At which strain along [001] under uniaxial stress does YScAlInN4 (Cm) have a transverse strain of 0.265 %, within 0.050 %? The calculations below, done with PET-MAD-S 1.6 in UPET, answer this. Settings other than -2.4, -1.2, +1.2 and +2.4 % cannot be run.

The first setting is +2.4 %. The result is -0.502 %.

The value so far is too low. Since a crystal that is stretched in one direction usually shrinks across it, the next run was -1.2 %, which gave 0.250 %. The result is within the tolerance. The search is finished after two runs.